**Transverse strain of Mo2SeS3 (P3m1) as a function of strain along [1-100] under uniaxial stress**

We look for the strain along [1-100] under uniaxial stress at which Mo2SeS3 (P3m1) has a transverse strain of -0.54 %. A deviation of up to 0.07 % is accepted. Each run is a MACE-MPA-0+D3(BJ) calculation with MACE. Runs can be done at -3, -1.5, +1.5 and +3 % and nowhere else. Any answer has to come from one of these settings.

Starting point: -1.5 %. This gives 0.34 %. So far the result is too high. From physics, a crystal that is stretched in one direction usually shrinks across it. The next setting is chosen on the side this points to. +1.5 % gives -0.28 %. From a linear estimate, the target lies at about +2.8 %. We pick +3 %, the nearest available setting, and get -0.53 %. This value is close enough to the target of -0.54 %. The search took three runs.